### Screening of crystals that contain sulfur for a set band gap

Here, 13 crystals that contain sulfur are candidates, and the task is to find one whose band gap is 3.782 eV, within 0.100 eV. Band gap is calculated for each in turn with HSE06@PBE in GPAW. The crystal structures had been relaxed with PBEsol before these calculations. Each candidate's mean atomic mass is known beforehand and shown in the table below.

| candidate | mean atomic mass (u) |
|---|---|
| Ag6WGeS8 (Pm) | 72.5 |
| BiSbS3 (C2) | 85.4 |
| MgZnS2 (P-4m2) | 38.5 |
| CdZnS2 (Cm) | 60.5 |
| ZnGa2Se2S2 (C2) | 61.0 |
| TeSO6 (R-3) | 32.0 |
| Pb2SeS (P4/nmm) | 131.4 |
| CaCdS2O8 (Amm2) | 28.7 |
| ZrSO (P2_13) | 46.4 |
| Cd3HgSeS3 (P3m1) | 89.1 |
| Zn6TeSeS4 (R3) | 60.6 |
| SiSeS (I2_12_12_1) | 46.4 |
| ZnHgSiS4 (I-4) | 60.3 |

For crystals that contain sulfur, earlier results indicate that the band gap is mostly smaller where the mean atomic mass is higher, which informs the choice of candidate. For the first candidate, SiSeS, the result is 3.373 eV. Since the result is too low, MgZnS2 is chosen for its lower mean atomic mass (38.5 u). It gives 3.792 eV. This is within the tolerance of the target, so this crystal is the one sought.